Which of 10 crystals that contain tungsten has a bulk modulus of 40.6 GPa, within 1.0 GPa? Candidates were calculated one at a time with rVV10 in the unnamed plane-wave code. For each candidate the mean nearest-neighbour distance was known from earlier calculations, as listed in the following table.

| candidate | structure | mean nearest-neighbour distance (Å) |
|---|---|---|
| ZnWO4 | P2/c | 1.891 |
| TaWSe4 | P-3m1 | 2.603 |
| NbW3Se8 | P-6m2 | 2.589 |
| WMoSe2S2 | P3m1 | 2.505 |
| WMo3Te8 | Pmm2 | 2.765 |
| NbWSe4 | P-6m2 | 2.605 |
| WMoS4 | P-6m2 | 2.438 |
| W2Te3Se | P-6m2 | 2.722 |
| WMoO6 | P2_1/m | 1.791 |
| W3Te5O | Cm | 2.468 |

The candidates were ordered using earlier results for crystals that contain tungsten: in those, a larger mean nearest-neighbour distance mostly meant a lower bulk modulus.

1. The calculation for ZnWO4, taken first, gave 145.5 GPa.
2. The result was too high. Next came WMo3Te8, with a larger mean nearest-neighbour distance of 2.765 Å, which gave 40.3 GPa.

This one fell within the tolerance and was taken as the result of the search for 40.6 GPa.